We search for the share of Se replaced by S that brings the band gap of ZnSe (zinc blende) to 1.360 eV. The tolerance is 0.040 eV. All runs use PBE in VASP 6.6.1. The runs are limited to 0, 33.3, 66.7 and 100 %.

We start at 66.7 %. The result is 1.609 eV.

This is too high. One run does not show which way to go. A second run at 33.3 % gives 1.348 eV.

The tolerance is met, so the search ends. It took two runs in total.